To find a crystal among 12 films with (100) faces with a net spin moment per atom of 0.5 μB, within 0.1 μB, the candidates were calculated one by one with RPBE, using SIESTA 5.4.2. These calculations were based on structures that had earlier been relaxed with PBE.

Earlier calculations had provided the density of states near the Fermi level for every candidate. These values are given in the following table.

```
candidate         crystal structure                     film  DOS within 0.2 eV of the Fermi level (states/eV per atom)
AlCo3Ni2Ir2(100)                  –  10 Å, Al at the surface                                                        1.3
Co3Ni2RhIr2(100)                  –  10 Å, Rh at the surface                                                        1.3
FeCo5Ru(100)                      –   8 Å, Ru at the surface                                                        1.3
Fe2Co5(100)                       –   8 Å, Fe at the surface                                                        1.2
NbVO4(100)                  P-42_1m                    4.7 Å                                                        0.4
Co3Ni2PtIr2(100)                  –  10 Å, Pt at the surface                                                        1.3
Co2NiIr(100)                      –  10 Å, Co at the surface                                                        1.2
CaMnSi(100)                  P4/nmm                    7.9 Å                                                        0.6
VWO4(100)                      Cmmm                   13.3 Å                                                        0.4
MnFeCo5(100)                      –   8 Å, Mn at the surface                                                        1.1
YMnAs2(100)                  P4/nmm                    7.7 Å                                                        0.5
FeCoNi(100)                    Imm2                    3.7 Å                                                        1.3
```

The choice was guided by earlier results for films with (100) faces, in which a higher density of states near the Fermi level mostly went with a larger net spin moment per atom.

The calculation for FeCo5Ru(100), the first candidate, gave 1.8 μB.

To bring the value down, the search moved to a lower density of states near the Fermi level: YMnAs2(100), with 0.5 states/eV per atom, gave 0.6 μB.

It was thus the crystal the search had aimed at, and no further candidates were examined.